The question considered here is the pressure at which TiTaMoC3 (P3m1) attains a lattice parameter c of 7.4794 Å, with a tolerance of 0.0060 Å. Calculations with r2SCAN, carried out in VASP, are used to answer it. Calculations are available only at 0, 4, 8, 12 and 16 GPa.

The first run, at 0 GPa, gives 7.5929 Å. The value obtained so far is too high. Since pressure usually shortens the lattice parameters, the next setting is 8 GPa, which gives 7.5313 Å. A straight line through the two most recent results suggests the target near 14.7 GPa. The closest available setting is at 16 GPa, and there the value is 7.4759 Å. The run at 16 GPa, giving 7.4759 Å, satisfies the target. The search is complete after three runs.